The mean nearest-neighbour distance of Ca (fcc) depends on the share of Ca replaced by Ag. We look for the setting that gives 3.18 Å, within 0.05 Å. Each run uses PET-OMAD-S in UPET 0.3.1. Our data set gives results at 0, 25, 50, 75 and 100 % only.

We begin with 0 %. This gives 3.85 Å. The first run used a setting at one end of the range and gave a value that is too high. Only settings on one side remain. The next run therefore uses 50 %, which gives 3.15 Å.

This is close enough. We end the search here. To hit 3.18 Å exactly, the setting would be about 47.9 %, by interpolation between the runs.